Lattice parameter a of Cr2SI2O (Pmm2) as a function of pressure

Calculations with rev-vdW-DF2 in VASP are used to find the pressure at which Cr2SI2O (Pmm2) has a lattice parameter a of 3.5187 Å, within 0.0020 Å. Runs are restricted to 0, 1, 2 and 3 GPa.

At 2 GPa, a value of 3.5292 Å is obtained in the first run.

The value obtained so far is too high. Since pressure usually shortens the lattice parameters, 3 GPa was run next, and 3.5178 Å was obtained.

The target of 3.5187 Å is thereby met within the tolerance. No further runs are needed.

Interpolation between the runs places exactly 3.5187 Å at about 2.92 GPa.